### Finding a crystal with a set elastic constant C13 among crystals of space group R3m

To find which of 13 crystals of space group R3m reaches an elastic constant C13 of 44.4 GPa within 3.0 GPa, we ran PET-OMat-S calculations in UPET 0.3.1, one candidate at a time.

Values of mean nearest-neighbour distance for all candidates were available from earlier calculations:

| candidate | mean nearest-neighbour distance (Å) |
|---|---|
| ZnCd3Se3S | 2.5116 |
| Cd8Te3Se4S | 2.6915 |
| CdCuSe2 | 2.4814 |
| TiSiC2 | 1.9474 |
| Si7Ge4C3 | 2.1092 |
| Al2NiCu4 | 2.5274 |
| HfWMoC2 | 2.1616 |
| ZnHg3Se3S | 2.5211 |
| AuSnTeSe | 2.8877 |
| CdSnSbP | 2.6205 |
| Mg4Hg4Se3S5 | 2.5441 |
| CdCuS2 | 2.3572 |
| CaSnS3 | 2.6767 |

The choice followed earlier results for crystals of space group R3m, in which a larger mean nearest-neighbour distance was mostly accompanied by a lower elastic constant C13.

First calculated was ZnHg3Se3S, with an elastic constant C13 of 28.2 GPa.

The value was below the target. We moved to a smaller mean nearest-neighbour distance and took CdCuS2 (2.3572 Å), which gave 48.8 GPa.

Following a straight line through the last two points, we aimed for a mean nearest-neighbour distance of about 2.3922 Å. The nearest remaining crystal, CdCuSe2 at 2.4814 Å, gave 43.2 GPa.

With 43.2 GPa, CdCuSe2 met the target of 44.4 GPa. The search took three runs.